Find the biaxial strain in the (001) plane for which the density of Na2HgO2 (I4/mmm) equals 5.530 g/cm³, within 0.020 g/cm³. The calculations use PET-OMat-S and run in UPET. Calculations are available only at 0, +0.8, +1.6 and +2.4 %.

The first setting is +2.4 %. The value there is 5.497 g/cm³.

We have a value that is too low. It is known that stretching a crystal usually lowers its density. This points to +0.8 % as the next setting. That run gives 5.654 g/cm³.

Now the target is bracketed by +0.8 % and +2.4 %. A run at +1.6 % gives 5.574 g/cm³.

The search ends without a match. The results for +1.6 % and +2.4 % lie on either side of 5.530 g/cm³. Both miss the tolerance. We report +2.4 %, which comes closest with 5.497 g/cm³. Drawing a straight line between the two results gives about +2.06 % for the target.